### Screening crystals of space group R-3m by minimum direct gap

Among 11 crystals of space group R-3m, one with a minimum direct gap of 4.92 eV (tolerance 0.20 eV) is sought. Each candidate is calculated separately, r2SCAN in GPAW 26.7.0. Each candidate's mean nearest-neighbour distance is already known from earlier calculations, as listed below.

```
candidate   mean nearest-neighbour distance (Å)
K2MgC2O6                                  1.624
LaTlSe2                                   3.111
MgSe2                                     2.494
Zn2Al3InO8                                1.947
K2SrC2O6                                  1.685
NaAs3                                     2.421
NaLuS2                                    2.740
LiBiSe2                                   2.877
YSeF                                      2.337
K2CaC2O6                                  1.661
NaBiF4                                    2.339
```

In earlier results for crystals of space group R-3m, mean nearest-neighbour distance and minimum direct gap mostly move in opposite directions: a larger mean nearest-neighbour distance goes with a smaller minimum direct gap. The next candidate is chosen on that basis.

Run 1, NaAs3: 0.43 eV.

Too low, so a crystal with a smaller mean nearest-neighbour distance is next: K2MgC2O6 (mean nearest-neighbour distance 1.624 Å). It gives 4.88 eV.

This crystal is the one that was looked for, and the search ends.